Can one of 11 films with (110) faces reach an ionisation energy of 3.96 eV? A match within 0.10 eV counts. We test candidates one after another with r2SCAN, run in GPAW 26.7.0.

Past calculations have worked out the band gap for each of these crystals. The table below collects them.

| candidate | crystal structure | film | band gap (eV) |
|---|---|---|---|
| SiO2(110) | I-42d | 8.8 Å | 4.4 |
| TiRhAs(110) | half-Heusler | 4.1 Å | 0.5 |
| MgSiAs2(110) | I-42d | 4.2 Å | 1.4 |
| ZrCoBi(110) | half-Heusler | 4.4 Å | 0.3 |
| Na3BrCl2(110) | I4/mmm | 5.7 Å | 5.6 |
| CdSe(110) | zinc blende | 8.6 Å | 1.8 |
| SiC(110) | zinc blende | 12.3 Å, H-capped | 2.2 |
| TlCuSe2(110) | I-42d | 4.1 Å | 0.4 |
| TiO2(110) | rutile | 9.7 Å | 1.8 |
| GaInS3(110) | C2/m | 11.0 Å | 0.5 |
| LiI(110) | rock salt | 10.6 Å | 4.2 |

Among films with (110) faces, a larger band gap mostly goes with a higher ionisation energy, according to earlier results. The search uses this to pick the next candidate. Na3BrCl2(110) comes first. It gives 7.00 eV. That is too high. So the next crystal should have a smaller band gap. We pick MgSiAs2(110), with 1.4 eV. It gives 5.64 eV. Too high. ZrCoBi(110) has a smaller band gap, namely 0.3 eV, so it comes next. It gives 3.97 eV. So the search has found its crystal. It took three runs.